Adjusting share of Tl replaced by Sn to reach a set density for Hf4Tl3 (P6/mmm)

Task: find the share of Tl replaced by Sn at which the density of Hf4Tl3 (P6/mmm) reaches 11.3 g/cm³, within 0.1 g/cm³. Calculations use PET-OMat-S in UPET. No settings other than 0, 33.3, 66.7 and 100 % can be run.

Run 1 at 0 %: 13.8 g/cm³. With 33.3 %, the next run gives 13.1 g/cm³. This follows from the first run, which used the outermost setting and returned a value that was too high, so only one side of the range was left to search. The last step went the right way but not far enough. The next run, at 66.7 %, gives 12.3 g/cm³. Not far enough yet. At 100 %, further along, the value is 11.4 g/cm³. That meets the target of 11.3 g/cm³ within the set tolerance, so no further runs are needed.